Using PET-OMat-S in UPET, we calculate the bulk modulus of 13 crystals that contain aluminium one by one until one comes within 5 GPa of 164 GPa. We start from the volume per atom of the candidates, which earlier calculations have already provided.

| candidate | volume per atom (Å³) |
|---|---|
| Al3PN2 (Imm2) | 13.3 |
| Al2In2AsP3 (Pmm2) | 24.1 |
| Ti2AlFeO6 (R-3) | 10.7 |
| Al4BiSb3 (Cm) | 31.1 |
| AlIn2BiAs2 (Cm) | 30.5 |
| TiAlNiRu (P4mm) | 13.6 |
| Al2In4P3N3 (P3m1) | 19.0 |
| Al3GaB2AsP5 (Cm) | 17.9 |
| AlNiCu2 (R-3m) | 12.3 |
| Al4Cu2AsPSe4 (C222) | 22.1 |
| Al3In2BN6 (P1) | 11.1 |
| Nb6AlPt (Pm-3) | 17.7 |
| AlCoCu2 (Immm) | 11.9 |

For crystals that contain aluminium, earlier results suggest that the volume per atom and the bulk modulus tend to move in opposite directions: a larger volume per atom mostly means a lower bulk modulus. That guides which candidate to try.

The first candidate is AlIn2BiAs2, and its bulk modulus comes out as 45 GPa. The result is below the target, so we move to a smaller volume per atom and try TiAlNiRu, at 13.6 Å³. It gives 178 GPa. That is too high. The next candidate, Al3GaB2AsP5, has a larger volume per atom (17.9 Å³) and gives 94 GPa. That is too low. The next candidate, Nb6AlPt, has a smaller volume per atom (17.7 Å³) and gives 161 GPa. The result falls inside the tolerance, so this crystal is the one we were after.